Sought: which of 11 crystals of space group Cmmm that contain germanium has a density of 8.5 g/cm³, within 0.1 g/cm³. The density is calculated with PET-OMat-S in UPET 0.3.1, one candidate at a time. The candidates, with their known mean atomic mass:

| candidate | mean atomic mass (u) |
|---|---|
| GeSnO4 | 42.56 |
| VWSi2Ge2 | 72.70 |
| HfGe3O8 | 43.70 |
| MnGeO4 | 31.93 |
| HfGeO4 | 52.52 |
| TiTaGe2 | 93.52 |
| Ge3SnTe4 | 105.88 |
| ZrHf2GeO8 | 54.07 |
| TiNbGe2 | 71.51 |
| Co3Pd2Si3Ge2 | 61.92 |
| WMoSi2Ge2 | 80.20 |

Earlier results for crystals of space group Cmmm that contain germanium show that those with a higher mean atomic mass mostly have a higher density. This was used to guide the choice. The first candidate is Co3Pd2Si3Ge2, with a density of 7.5 g/cm³. To bring the result up, WMoSi2Ge2 is calculated next, with a higher mean atomic mass of 80.20 u. It gives 9.2 g/cm³. A linear estimate from the last two results places the target near a mean atomic mass of 72.67 u. The closest remaining candidate, VWSi2Ge2 at 72.70 u, gives 8.5 g/cm³. The crystal sought has been found.